Problem: at which biaxial strain in the (0001) plane does the mean nearest-neighbour distance of CuPt (R-3m) reach 2.633 Å, within 0.001 Å? We answer this with calculations using PET-MAD-S 1.6 in UPET 0.3.1. Only the settings 0, +1, +2 and +3 % are available for the calculations.

The first run is at +2 %. It gives 2.626 Å.

The value falls short of the target. We do not yet know the direction of change, so a second run is made at +1 %. The result is 2.631 Å.

We are closer, but still short of the target. We push on to 0 % and get 2.637 Å.

The settings 0 % and +1 % are neighbours. The target 2.633 Å lies between their results. Neither result is within the tolerance, however. The closer of the two is +1 %, with 2.631 Å. A straight line between the two results reaches the target at about +0.7 %.